The volume per atom of SiGe7 (Pmm2) should come to 24.731 Å³, within 0.100 Å³. Calculations in VASP 6.6.1 with PBE show at which biaxial strain in the (100) plane this happens. Runs are possible only at -3, -1.5, 0, +1.5 and +3 %.

At 0 %, the first result is 23.627 Å³. Because stretching a crystal usually gives it more volume, a value that is too low calls for a step toward +3 %. That run yields 24.735 Å³. The value falls within the tolerance. No further run is needed.